Which strain along [010] under uniaxial stress gives ZnCdSeS (Pmc2_1) the wanted band gap

Here I determine the strain along [010] under uniaxial stress at which ZnCdSeS (Pmc2_1) reaches a band gap of 1.19 eV, within 0.01 eV, by calculation with RPBE in GPAW 26.7.0. The structures used here had already been relaxed with PBEsol. For the calculations, I am limited to -1.2, 0, +1.2 and +2.4 %.

My first calculation is at 0 %, and the result is 1.23 eV.

Since the result is too high and a single run shows no direction, I add a run at +1.2 %. It yields 1.19 eV. The result lies within the tolerance, and I end the search.